We search 12 crystals that contain gallium for one with a Young's modulus of 156.32 GPa, within 7.00 GPa, and calculate the Young's modulus with PBE in VASP for one candidate at a time. Earlier calculations give the formation energy for each candidate, as the table lists.

```
candidate	structure	formation energy (eV/atom)
LaLuGa2O6	P4/mmm	-2.470
GaCuO2	P6_3/mmc	-1.322
GaIn3Sb3P	Pmm2	-0.105
ScGa3O6	R3	-2.218
Al4GaP5	I-4	-0.588
Ga2In2SbP3	Cmm2	-0.208
Al3GaSbAs2P	Amm2	-0.375
Ga2TlP3	I-4m2	-0.179
Al3GaIn2Sb6	P3m1	-0.122
ScAl2GaN4	Pm	-1.167
Sc3AlGa2N6	C2/m	-1.104
Al3GaH12	R-3m	0.060
```

Earlier results for crystals that contain gallium show that those with a higher formation energy mostly have a lower Young's modulus, and this guides the choice. We start with Ga2TlP3, which gives 98.56 GPa. We are below the target and move to a lower formation energy: Al4GaP5, at −0.588 eV/atom, yields 120.05 GPa. A linear estimate from the last two results suggests a formation energy of roughly −1.278 eV/atom. The closest remaining candidate is GaCuO2, with −1.322 eV/atom, whose calculation yielded 153.64 GPa. This is the crystal in question, and the search ends after three runs.